**Finding the thickness of a film with (111) faces that gives CdF2 (fluorite) a chosen band gap**

Which thickness of a film with (111) faces gives CdF2 (fluorite) a band gap of 3.015 eV, within 0.006 eV? We find out by calculation with PBE in VASP 6.6.1. Only the settings 9.5, 12.7, 15.9 and 19 Å are open to us.

We begin at 9.5 Å. The result is 3.067 eV. The search starts at the edge of the range of settings. That first value is already too high. So every remaining candidate lies on one side. Next comes 12.7 Å. The result is 3.013 eV. The target was 3.015 eV. This result lies within the tolerance, so we stop after two runs.